The task is to find, among 13 sheets that contain bismuth, one with an electron affinity of 4.552 eV to within 0.040 eV. I run PBE+D3(BJ) in GPAW for one candidate after another.

The mean nearest-neighbour distance of each candidate is known from earlier calculations and is listed below.

| candidate | form | mean nearest-neighbour distance (Å) |
|---|---|---|
| BiSbTeSe2 | parallel, Se over Sb | 2.90 |
| BiI3 | 2 layers | 3.09 |
| Bi2Sb2Te3Se3 | single layer | 2.93 |
| MnBi2Te4 | single layer | 2.96 |
| Bi5SbTe9 | single layer | 3.06 |
| BiIO | 2 layers | 2.69 |
| Bi4Te2Se3S | single layer | 2.92 |
| BiSb3Te4Se2 | 2 layers | 2.98 |
| LiBiCl4 | 2 layers | 2.63 |
| InBiTeSe2 | single layer | 2.87 |
| Bi2Se2S | parallel, Se over S | 2.87 |
| Bi2Sb4Te6Se3 | single layer | 2.98 |
| Bi4Se3S3 | 2 layers | 2.81 |

For sheets that contain bismuth, earlier results link a larger mean nearest-neighbour distance to a lower value of electron affinity in most cases. I pick candidates with this in mind. I start with Bi2Se2S, which gives 5.062 eV. Above the target. A crystal with a larger mean nearest-neighbour distance comes next, Bi5SbTe9 with 3.06 Å, giving 4.288 eV. Below the target. A crystal with a smaller mean nearest-neighbour distance comes next, BiSb3Te4Se2 with 2.98 Å, giving 4.438 eV. Linear estimate from the last two runs: a mean nearest-neighbour distance of about 2.92 Å. Of those left, Bi4Te2Se3S (2.92 Å) is nearest and gives 4.738 eV. Drawing a straight line through the last two points, I expect the target near a mean nearest-neighbour distance of 2.96 Å. I take MnBi2Te4, at 2.96 Å the nearest one left, and get 4.048 eV. A linear estimate from the last two results gives a mean nearest-neighbour distance of roughly 2.93 Å. The closest remaining candidate is Bi2Sb2Te3Se3 (2.93 Å), which yields 4.526 eV. With this crystal the search is complete after six runs.